Which of 10 crystals of three elements has a volume per atom of 24.935 Å³, within 0.700 Å³? The volume per atom is calculated with AM05 in ABINIT 10.8.3, one candidate at a time.

For all candidates, the mean atomic mass is known in advance:

```json
[
  {"candidate": "Ca3PbO", "structure": "Pm-3m", "mean atomic mass (u)": 69},
  {"candidate": "Al5GaN6", "structure": "R3", "mean atomic mass (u)": 24},
  {"candidate": "Cs3ScCl6", "structure": "Fm-3m", "mean atomic mass (u)": 66},
  {"candidate": "Al5InN6", "structure": "R3", "mean atomic mass (u)": 28},
  {"candidate": "Ga2AsP", "structure": "P-4m2", "mean atomic mass (u)": 61},
  {"candidate": "SrCaO2", "structure": "P4/mmm", "mean atomic mass (u)": 40},
  {"candidate": "SrMgO2", "structure": "P4/mmm", "mean atomic mass (u)": 36},
  {"candidate": "Sr2SeS", "structure": "P4/mmm", "mean atomic mass (u)": 72},
  {"candidate": "RbHgF3", "structure": "cubic perovskite", "mean atomic mass (u)": 69},
  {"candidate": "BaLiF3", "structure": "cubic perovskite", "mean atomic mass (u)": 40}
]
```

For crystals of three elements, earlier results indicate that the volume per atom is mostly larger where the mean atomic mass is higher. The choice of candidates follows this. We start with SrMgO2, which gives 13.875 Å³. Being below the target, this calls for a higher mean atomic mass. Cs3ScCl6, at 66 u, gives 37.883 Å³. This lies above the target. With its lower mean atomic mass of 40 u, SrCaO2 is calculated next and gives 15.399 Å³. This is too low, so a crystal with a higher mean atomic mass is next: Ga2AsP, with a mean atomic mass of 61 u. It gives 21.447 Å³. The search produced no match. Its rule and the results obtained narrow the required mean atomic mass to between 61 u and 66 u, and no candidate still untested lies in that range. Of the crystals computed, Ga2AsP gave the closest value, 21.447 Å³.